Among 11 crystals that contain calcium, one with a band gap of 4.1 eV within 0.2 eV is sought. Candidates are calculated one after another using WC in FLEUR MaX-R8.1. A relaxation with PBE preceded these calculations and supplied the crystal structures. The table below lists the candidates together with their known mean atomic mass.

| candidate | mean atomic mass (u) |
|---|---|
| CaPt2 (cubic Laves) | 143 |
| CaClF (P4/nmm) | 32 |
| Ca2ZrTiO6 (P4/mmm) | 32 |
| CaZnF4 (P4/mmm) | 30 |
| BaSrCa2N2Cl2 (R3m) | 51 |
| CaGaSnH (P3m1) | 57 |
| CaAg (CsCl type) | 74 |
| BaCaLiMgZn2 (Pm) | 57 |
| CaPbF4 (P4/mmm) | 54 |
| SrCaNCl (R3m) | 44 |
| Ca2InGe (Fmmm) | 67 |

The choice of candidates rests on a trend seen in earlier results for crystals that contain calcium, where a higher mean atomic mass mostly comes with a smaller band gap. The first candidate is BaCaLiMgZn2, with a band gap of 0.0 eV. This is too low, so a crystal with a lower mean atomic mass is taken next: CaZnF4, whose mean atomic mass is 30 u. It gives 4.0 eV. The result matches the target of 4.1 eV within the tolerance, so this is the crystal that was looked for.